Here the target is a volume per atom of 14.95 Å³ for Si4Ge2Sn3C5 (Cm), within 0.03 Å³, and the quantity we vary is the pressure. Calculations are done with r2SCAN in VASP. Keep in mind that calculations are available only at 0, 1.5, 3 and 4.5 GPa, so the answer has to be one of these settings.

At 0 GPa, the first calculation yields 15.16 Å³. So far the result is too high. Recall that pressure lowers the volume per atom. Following that, we try 1.5 GPa next and obtain 14.96 Å³. The result lies within the tolerance, and we are done.